Among 11 crystals of space group Fm-3m that contain platinum, we look for one with a density of 20.7 g/cm³, within 0.4 g/cm³. The density is calculated for one candidate at a time with EAM in LAMMPS 22 Jul 2025. The following table shows the mean atomic mass of each candidate, a property available before the search begins.

```
candidate  mean atomic mass (u)
Co7Pt                        76
CoNi6Pt                      76
FeCo6Pt                      76
CuPt7                       179
Al7Pt                        48
FeNi6Pt                      75
Ni7Pt                        76
Cu3Pt                        96
PdPt3                       173
Cu6AuPt                      97
AuPt7                       195
```

Earlier results for crystals of space group Fm-3m that contain platinum show that those with a higher mean atomic mass mostly have a higher density as well. This trend guides the choice among the candidates.

First in line is Al7Pt, with a result of 5.1 g/cm³.

To bring the value up toward the target, we take CuPt7, with a higher mean atomic mass of 179 u. Its result is 20.5 g/cm³.

With this, the target of 20.7 g/cm³ is met within the tolerance, and the search among the crystals is over.